Finding the share of Ru replaced by Au that gives PtRhRu2 (Pmm2) a chosen lattice parameter a

Using PBEsol in VASP, I searched for the share of Ru replaced by Au at which PtRhRu2 (Pmm2) has a lattice parameter a of 2.7111 Å, with a tolerance of 0.0010 Å. The calculations were limited to the settings 0, 6.25, 12.5 and 25 %. Any answer therefore refers to one of these values rather than to a point in between.

Starting at 12.5 % gives a value of 2.7266 Å. This is too high. One result is not enough to tell which way to move, so a second run was done at 6.25 %, and it gives 2.7177 Å. A linear estimate based on the last two runs gives about 1.6 %. The nearest available setting is 0 %, and there the result is 2.7112 Å. The result at 0 %, 2.7112 Å, meets the target of 2.7111 Å, and the search was complete after three runs.